# Selection of a crystal by band gap from crystals that contain gallium

The aim was to find which of 12 crystals that contain gallium had a band gap of 1.38 eV, within 0.10 eV. The band gap was calculated with LDA in the unnamed code, one candidate at a time. Each candidate was listed with its mean atomic mass, which was known beforehand.

| candidate | structure | mean atomic mass (u) |
|---|---|---|
| Ga2O3 | Cmc2_1 | 37 |
| GaN | P6_3/mmc | 42 |
| GaS | R-3m | 51 |
| GaAs | P4/mmm | 72 |
| Ga3AlN4 | P-43m | 37 |
| InGaZnO4 | R3m | 45 |
| ScGa7N8 | Cm | 40 |
| GaPt3 | Cu3Au type | 164 |
| GaSb | Imm2 | 96 |
| GaInAs2 | R3m | 84 |
| GaAlN2 | P1 | 31 |
| GaPt | P2_13 | 132 |

Among crystals that contain gallium, a higher mean atomic mass had mostly gone with a smaller band gap in earlier results, and the candidates were chosen accordingly. The first candidate, Ga3AlN4, gave a band gap of 2.56 eV. Since the value was above the target, the search moved to a higher mean atomic mass with GaAs, at 72 u, which gave 0.00 eV. The linear estimate from the last two results pointed to a mean atomic mass of about 53 u, and GaS, whose mean atomic mass was 51 u, came closest of the remaining crystals. It gave 1.40 eV. This crystal met the tolerance, and the search stopped after three runs.